The aim was to find which of 11 crystals that contain barium has a formation energy of −2.680 eV/atom, within 0.100 eV/atom. Candidates were calculated one after another using PBEsol in SIESTA.

Earlier calculations provide the volume per atom for every candidate. These values are given in the following table.

```
candidate           volume per atom (Å³)
BaZnSi (P6_3/mmc)                   25.7
BaHf2PbO6 (Pmm2)                    14.3
BaLaInO4 (I4mm)                     15.9
Ba2Zn3PbO6 (C2)                     16.2
Ba2MoO4 (I4/mmm)                    15.3
BaGa5 (P6/mmm)                      21.9
Ba2ZrTiO6 (Pmm2)                    13.8
BaSeO4 (F-43m)                      17.9
Ba2CoHgO4 (P4/mmm)                  17.0
BaZr2SnO6 (P4/mmm)                  14.4
Ba4TeSe3 (Pm-3m)                    37.1
```

The search is guided by a trend seen in earlier results for crystals that contain barium. In these, a larger volume per atom is mostly accompanied by a higher formation energy. The first candidate was BaGa5, with a formation energy of −0.346 eV/atom. The value was too high. The next candidate, Ba2ZrTiO6, has a smaller volume per atom of 13.8 Å³, and it gave −3.423 eV/atom. A linear estimate from the last two results places the target near a volume per atom of 15.8 Å³. The closest remaining candidate is BaLaInO4 (15.9 Å³), which gave −2.615 eV/atom. It is therefore the crystal that was looked for. The search required three runs.